My aim in this section is to find the shear strain between [001] and [110] at which InP (zinc blende) attains a minimum direct gap of 1.29 eV, to within 0.02 eV. The calculations were done with GLLB-SC, using GPAW 26.7.0. I did not relax the structures with the method used for the properties but beforehand, with HSE06. Calculations are available only at the following settings: 0, +2.25, +4.5 and +6.75 %.

The first run, at 0 %, gives 1.39 eV. I began at one end of the range of settings, and the result there was too high. All remaining candidates lie on the opposite side, so the second run uses +2.25 %. It gives 1.28 eV. This meets the target of 1.29 eV within the tolerance, which concludes the search. By interpolation, the setting that gives exactly 1.29 eV lies near +2.05 %.